Picking a crystal by its density from crystals that contain tin

Among 10 crystals that contain tin, which reaches a density of 4.41 g/cm³ to within 0.20 g/cm³? SevenNet calculations with SevenNet-l3i5, one candidate at a time, will tell.

Already available for every candidate is its mean atomic mass:

\begin{tabular}{lr}
\hline
candidate & mean atomic mass (u) \\
\hline
AlCu6Sn (Pmm2) & 66 \\
Sr2TiSnO6 (Pmm2) & 44 \\
InNi6SnBiSb (Pmm2) & 92 \\
Si4Ge11Sn (Pm) & 64 \\
Sn5SeS4 (C2/m) & 80 \\
NaSnS2 (Imma) & 51 \\
GeSn4 (R-3m) & 109 \\
Si7Sn (Cm) & 39 \\
SnSeS (P4/mbm) & 77 \\
FePdSn2 (P6/mmm) & 100 \\
\hline
\end{tabular}

Guide for the choice: in earlier results for crystals that contain tin, the density was mostly higher where the mean atomic mass was higher.

1. The calculation for FePdSn2, the first candidate, yields 8.35 g/cm³.
2. Too high, so next comes a crystal with a lower mean atomic mass: NaSnS2, at 51 u. It gives 3.81 g/cm³.
3. A straight line through the last two results puts the target at a mean atomic mass of about 57 u. Nearest among the rest is Si4Ge11Sn (64 u), which gives 4.53 g/cm³.

The crystal fits the target 4.41 g/cm³. The search is finished.